Among 8 crystals of space group P-4m2 that contain arsenic, a crystal with a lattice parameter a of 4.515 Å within 0.010 Å is sought. The lattice parameter a is calculated for one candidate at a time, with TPSS in VASP. Each candidate is listed below with its known mean atomic mass.

| candidate | mean atomic mass (u) |
|---|---|
| In2AsN | 80 |
| AlInSbAs | 85 |
| Al2SbAs | 63 |
| In2AsP | 84 |
| GaInAs2 | 84 |
| Ga2SbAs | 84 |
| GaAlAs2 | 62 |
| In2SbAs | 107 |

Earlier results for crystals of space group P-4m2 that contain arsenic show that those with a higher mean atomic mass mostly have a larger lattice parameter a. For crystals of space group P-4m2 that contain arsenic, this is used to guide the choice.

The first candidate is Ga2SbAs, with a calculated lattice parameter a of 4.210 Å. With the result too low, In2SbAs is calculated next, as its mean atomic mass of 107 u is higher. The value obtained is 4.515 Å. The target of 4.515 Å is met, so this is the crystal that was looked for.